Finding the share of Ba replaced by Sr that gives BaO2 (I4/mmm) a desired band gap

Suppose we need the band gap of BaO2 (I4/mmm) to be 3.5 eV, within 0.1 eV. Calculations with r2SCAN in the unnamed plane-wave code tell us which share of Ba replaced by Sr achieves this. Calculations are available only at the following settings: 0, 25, 50, 75 and 100 %.

A first calculation at 25 % yields 2.9 eV. Being below the target, this result calls for a second run to find the trend. At 75 % we obtain 3.3 eV. We are closer but not there yet, so the next run goes further, to 100 %. It yields 3.5 eV. The result lies within the tolerance of the target value, so no further runs are needed.

For reference, all of the runs discussed so far are collected in the following table in the order in which they were made.

```
share replaced (%),band gap (eV)
25,2.9
75,3.3
100,3.5
```